At which shear strain between [001] and [110] does the band gap of KTaO3 (cubic perovskite) come to 4.569 eV, within 0.007 eV? We answer this with DD-RSH-CAM calculations in the unnamed plane-wave code. Structural relaxation had been carried out with r2SCAN before the present calculations. Calculations are available only at 0, +1.8, +3.6 and +5.4 %.

Starting at 0 %, we obtain 4.610 eV. At the extreme setting the first result was too high, which leaves settings on one side only. The next run, at +1.8 %, gave 4.572 eV. This result lies within the tolerance, which ends the search after two runs.